**The biaxial strain in the (001) plane at which SrCu2O2 (I4_1/amd) reaches a target volume per atom**

The question here is which biaxial strain in the (001) plane sets the volume per atom of SrCu2O2 (I4_1/amd) to 15.19 Å³, within 0.03 Å³, and we answer it with PBE calculations in GPAW. Calculations are possible at 0, +1, +2 and +3 % and at no intermediate or further settings.

A first calculation at +2 % gives 15.59 Å³. The value so far is too high. Since stretching a crystal usually gives it more volume, the next run moves to +1 %, which gives 15.39 Å³. From a linear estimate through the last two runs, the target lies at about 0.0 %. The closest setting we can use is 0 %, which gives 15.20 Å³. The value falls within the tolerance, and the search concludes here.

The runs described so far appear in the following table in the order of their completion.

| strain (%) | volume per atom (Å³) |
|---|---|
| 2 | 15.59 |
| 1 | 15.39 |
| 0 | 15.20 |